TaNiSi2 (I4/mmm): the pressure is sought at which the lattice parameter a equals 3.591 Å within 0.002 Å. Runs use PBEsol in VASP 6.6.1. The available settings are limited to 0, 2.5, 5 and 7.5 GPa.

Run 1 at 5 GPa yields 3.604 Å. The result so far is too high, and pressure usually shortens the lattice parameters. This points to 7.5 GPa, which gives 3.591 Å. The target is 3.591 Å, and this result is within tolerance. The search ends after two runs.